### Finding a crystal with a target Young's modulus among crystals of space group P4/mmm

We have 13 crystals of space group P4/mmm and want one with a Young's modulus of 87 GPa, give or take 8 GPa. Each candidate gets its own PBEsol calculation in the unnamed plane-wave code. From earlier calculations, the mean nearest-neighbour distance of each candidate is known. The values are as follows.

```
candidate   mean nearest-neighbour distance (Å)
GeSnPb2Se4                                 2.98
AlRu2Mo                                    2.62
PtPbTeSe                                   2.86
Ta2Al5Rh                                   2.72
Ru2SiGe                                    2.56
TiTaB2                                     2.26
TaRu                                       2.73
Ga2Ru                                      2.53
In4NiAg                                    2.69
Ba3ZrSn2O9                                 2.23
TiTaIr2                                    2.68
CaSn3Se2S2                                 2.92
NiCu2Pt                                    2.57
```

For crystals of space group P4/mmm, earlier results link the two properties in opposite directions: where the mean nearest-neighbour distance is larger, the Young's modulus is mostly lower. That pattern steers the search.

1. NiCu2Pt goes first, with a Young's modulus of 190 GPa.
2. That is too high, so we pick a crystal with a larger mean nearest-neighbour distance: PtPbTeSe, with 2.86 Å. It gives 84 GPa.

This is the crystal the search is after, found after two runs.